For Bi5Sb3 (R3m), the lattice parameter a is to be brought to 8.898 Å, within 0.001 Å, by choosing the share of Bi replaced by Sn. Calculations with r2SCAN in the unnamed plane-wave code at different settings settle the question. Calculations are available only at 0, 5, 10 and 20 %, so the answer has to be chosen from among these settings.

The search opens with a run at 20 %, which gives 8.830 Å.

We started at one end of the available settings, and the value there is too low. Only the settings on the opposite side can help, so the next run uses 10 % and yields 8.898 Å.

With this result inside the tolerance, the search is finished.